Calculations with rev-vdW-DF2 in CP2K are run on one candidate at a time to find which of 10 crystals of three elements has a maximum zone-centre phonon frequency without LO shift of 159 cm⁻¹, within 20 cm⁻¹. The known mean atomic masses of the candidates are given in the table that follows.

```
candidate  structure  mean atomic mass (u)
ScGaN2          R-3m                 35.67
HfSnO4          Cmmm                 60.20
LiGaS2         I-42d                 35.20
AlCoAg2       P4/mmm                 75.41
Sc3TlC         Pm-3m                 70.25
MoSnTe4         P3m1                120.84
ZnPt2Sn        F-43m                143.56
TaNbW2         F-43m                160.38
GePbP2         I-42d                 85.44
Si3Sn4C           Pm                 71.39
```

Since earlier results for crystals of three elements show that those with a higher mean atomic mass mostly have a lower maximum zone-centre phonon frequency without LO shift, the mean atomic mass served as a guide in choosing the next candidate. The search starts with LiGaS2, whose maximum zone-centre phonon frequency without LO shift comes out at 394 cm⁻¹. That result is too high, so the next candidate is a crystal with a higher mean atomic mass: GePbP2, whose mean atomic mass is 85.44 u. It gives 352 cm⁻¹. To bring the value down, the search turns to MoSnTe4, which has a higher mean atomic mass of 120.84 u. Its result is 214 cm⁻¹. The last two results, joined by a straight line, point to a mean atomic mass of about 134.95 u. Since ZnPt2Sn comes nearest among those left, with 143.56 u, it is calculated next and gives 148 cm⁻¹. This crystal is the one that was looked for, and the search stopped here.